For ThB12 (Fm-3m), we want a volume per atom of 8.412 Å³ (within 0.020 Å³) and ask which pressure gives it. Calculations with r2SCAN+rVV10 in VASP were used to find out. The runs were limited to 0, 2.5, 5 and 10 GPa, so no other settings were available to us.

At 10 GPa, the result is 8.096 Å³.

Our current value is too low. From physics we expect that pressure lowers the volume per atom. Following that, we chose 5 GPa, and it gave 8.251 Å³.

From a straight line through the last two runs we expect the target at about -0.2 GPa. The nearest setting is 0 GPa, giving 8.421 Å³.

This meets the target of 8.412 Å³ within the tolerance, which ends the search.

The table that follows gives each of these runs in the order they were performed.

| pressure (GPa) | volume per atom (Å³) |
|---|---|
| 10 | 8.096 |
| 5 | 8.251 |
| 0 | 8.421 |